Finding the thickness of a film with (110) faces that gives ZnO (zinc blende) a chosen electron affinity

For ZnO (zinc blende), we searched for the thickness of a film with (110) faces at which the electron affinity equals 4.70 eV to within 0.02 eV, using PBE as implemented in Quantum ESPRESSO. The setting can take only the values 4.9, 6.5, 8.2 and 9.8 Å, and no other values were available for the calculations.

The first run, at 9.8 Å, gives 4.82 eV.
Because the first run was made at an extreme setting and its value came out too high, the search can move in one direction only. With 8.2 Å, the result is 4.71 eV.
The result falls within the tolerance, which completes the search after two runs.